Choice of biaxial strain in its plane for a target mean nearest-neighbour distance in InS (single layer)

The question is which biaxial strain in its plane gives InS (single layer) a mean nearest-neighbour distance of 2.5366 Å, allowing a deviation of 0.0030 Å. I answer it with VASP, at the PBEsol level. I can only run calculations at the following settings: 0, +1.5, +3 and +6 %.

I start at 0 % and obtain 2.5172 Å.

The value so far is too low. Since stretching a crystal usually moves its atoms apart, I move to +3 %, which gives 2.5456 Å.

The linear estimate through the last two points is +2.0 %. Taking the nearest available setting, +1.5 %, I obtain 2.5311 Å.

Since the settings +1.5 % and +3 % are adjacent and bracket 2.5366 Å without either coming within the tolerance, no setting satisfies the target. I take +1.5 %, with 2.5311 Å, as the closest result. Linear interpolation between the two suggests about +2.1 %.